This section searches for the share of La replaced by Ce that brings the formation energy of LaIr3 (R-3m) to -0.67 eV/atom, to within 0.01 eV/atom, using r2SCAN calculations in VASP. For this question the available settings are 0, 33.3, 66.7 and 100 %. No other values can be computed.

Starting at 66.7 %, the calculation gives -0.64 eV/atom. This is too high. With only one run, the direction is not yet known, so a second run is made at 0 %. It gives -0.60 eV/atom. That step was in the wrong direction. The next run is at 100 %, on the opposite side, and yields -0.67 eV/atom. This meets the target of -0.67 eV/atom within the tolerance, and no further runs are needed.